### Screening crystals of space group R-3c for a target minimum direct gap

Which of these 11 crystals of space group R-3c has a minimum direct gap of 5.0 eV, within 0.2 eV? We calculate the minimum direct gap one candidate at a time, using LDA (VWN) in FLEUR. The crystal structures were relaxed beforehand with PBE.

The search starts from the known mean atomic mass of each crystal, listed here.

```
candidate  mean atomic mass (u)
LiTaO3                    47.18
TeO3                      43.90
YAlO3                     32.78
In2O3                     55.53
AlF3                      20.99
LiNbO3                    29.57
Al2O3                     20.39
InF3                      42.95
Y2O3                      45.16
GaF3                      31.68
LiBiO3                    52.78
```

In earlier results for crystals of space group R-3c, mean atomic mass and minimum direct gap mostly move in opposite directions. A higher mean atomic mass points to a smaller minimum direct gap. The next candidate is picked on that basis. We start with Y2O3. Result: 4.5 eV. Too low. Next is a crystal with a lower mean atomic mass: InF3, at 42.95 u. It gives 3.7 eV. The run on InF3 did not follow the mean atomic mass trend. The result moved away from the target. The search goes on. Since the result is below the target, we pick a crystal with a lower mean atomic mass, namely YAlO3 (32.78 u). It gives 5.0 eV. YAlO3 meets the target with 5.0 eV. The search took three runs.